Task: find which of 8 crystals of space group P2_1/c that contain germanium has a lattice parameter a of 7.080 Å, within 0.060 Å. The lattice parameter a is calculated for one candidate at a time with PBE in Quantum ESPRESSO. The mean atomic mass is available for all candidates beforehand:

```
candidate  mean atomic mass (u)
Ni2SiGe                      55
Pt2SiGe                     123
NiPdGe2                      78
ZrGeO4                       38
TiGeO4                       31
HfGeO4                       53
SiGeO4                       27
GeSnO4                       43
```

Earlier results for crystals of space group P2_1/c that contain germanium indicate that those with a higher mean atomic mass mostly have a larger lattice parameter a, and the search uses this.

Run 1: TiGeO4, giving 5.439 Å.

Too low. A candidate with a higher mean atomic mass is next, NiPdGe2 (78 u), which gives 7.054 Å.

With this crystal the target 7.080 Å is met, and the search ends after two runs.